## Setting the maximum zone-centre phonon frequency without LO shift of NbAlN2 (P-3m1) through the biaxial strain in the (0001) plane

The aim here is to find the biaxial strain in the (0001) plane at which NbAlN2 (P-3m1) has a maximum zone-centre phonon frequency without LO shift of 686.95 cm⁻¹, within 3.00 cm⁻¹, using PBE calculations in the unnamed plane-wave code. The workflow supports runs at the following settings only: -2.4, -1.2, 0, +1.2 and +2.4 %.

Starting at −1.2 % gives a value of 703.89 cm⁻¹. Since the value is too high and one run gives no sense of direction, −2.4 % is tried next. The result is 721.07 cm⁻¹.

A linear estimate from the last two results puts the target at roughly 0.0 %, so the next run is at 0 %. It gives 686.68 cm⁻¹. That is within the tolerance of the target value, and no further runs are needed.